Finding the share of Ge replaced by P that gives Si2Ge3Sn (Cm) the right distance to the site's neighbours

This search looks for the share of Ge replaced by P that brings the distance to the site's neighbours of Si2Ge3Sn (Cm) to 2.492 Å, to within 0.004 Å, using r2SCAN in the unnamed code. Runs are available at 0, 4.17, 8.33 and 16.67 % and at no other settings.

To begin with, a run at 8.33 % gives 2.453 Å. The result lies below the target. To find out which way to go, a second run is made at 0 %, and it gives 2.492 Å. That falls inside the tolerance, which brings the search to a close.